### Finding a target band gap among crystals that contain selenium

Among 10 crystals that contain selenium, the task is to find one with a band gap of 1.4 eV, within 0.1 eV. Candidates were run with PW91 in Quantum ESPRESSO, one by one. The crystal structures were relaxed beforehand with PBE, a different method from the one used for the values here. Below are the candidates with their mean atomic mass, a property known in advance.

```
candidate	structure	mean atomic mass (u)
ZnHgTeSe	P3m1	118.1
MgZnSeS	P3m1	50.2
Cd3TeSeS	P3m1	96.0
AlCuSeS	Cc	50.4
Mg3TeSeS	P3m1	51.9
Mg5TeSe2S2	I-4m2	47.1
CdHg6Te5Se2	R3m	150.8
Hg3TeSeS	P3m1	140.1
ZnCd5SeS5	P3m1	72.2
Zn3TeSeS	P3m1	72.5
```

For crystals that contain selenium, previous calculations suggest a simple rule: where the mean atomic mass is higher, the band gap is mostly smaller. The next candidate is picked accordingly.

Starting with CdHg6Te5Se2, the calculated band gap is 0.0 eV. That is too low, so a crystal with a lower mean atomic mass comes next: ZnCd5SeS5, with a mean atomic mass of 72.2 u. It gives 0.7 eV. The value falls short, which points to a crystal with a lower mean atomic mass. Next is MgZnSeS (50.2 u), giving 1.6 eV. Drawing a straight line through the two most recent results gives a mean atomic mass of roughly 55.1 u. Among those left, Mg3TeSeS (51.9 u) is nearest, and its result is 1.4 eV. This crystal meets the target of 1.4 eV and is the one we wanted. The search took four runs.